Among 10 crystals of two elements, we look for one whose longitudinal speed of sound is 5.207 km/s, to within 0.100 km/s. Each candidate is calculated separately with MACE-MPA-0, using MACE 0.3.16. Earlier calculations provide the mean nearest-neighbour distance of every candidate, which we collect here.

\begin{tabular}{lrr}
\hline
candidate & structure & mean nearest-neighbour distance (Å) \\
\hline
MnRu3 & Pmmm & 2.6337 \\
CdTe & rock salt & 3.0721 \\
Mn2W & P6\_3/mmc & 2.4616 \\
MoP2 & C2/m & 2.4107 \\
GeSb7 & R3m & 2.8611 \\
HfO2 & Pa-3 & 2.1109 \\
AgMo3 & Pm-3n & 2.5929 \\
SnS2 & Fd-3m & 2.5938 \\
Pd8Mo & I4/mmm & 2.7259 \\
LaBi2 & Cmmm & 3.3717 \\
\hline
\end{tabular}

Among crystals of two elements, a larger mean nearest-neighbour distance has mostly gone together with a lower longitudinal speed of sound in earlier results. This helps us decide which candidate to try next.

We begin with MoP2, which gives 6.947 km/s.

This is too high, so we turn to a crystal with a larger mean nearest-neighbour distance: GeSb7, whose mean nearest-neighbour distance is 2.8611 Å. It gives 2.834 km/s.

From a linear estimate based on the last two runs, the target should lie at a mean nearest-neighbour distance near 2.6012 Å. The closest candidate left is SnS2, with 2.5938 Å. Its result is 4.254 km/s.

A linear estimate gives a mean nearest-neighbour distance of about 2.4144 Å. Among the remaining candidates, Mn2W comes closest at 2.4616 Å. It gives 5.173 km/s.

With this, the target of 5.207 km/s is met, and the search among the crystals ends.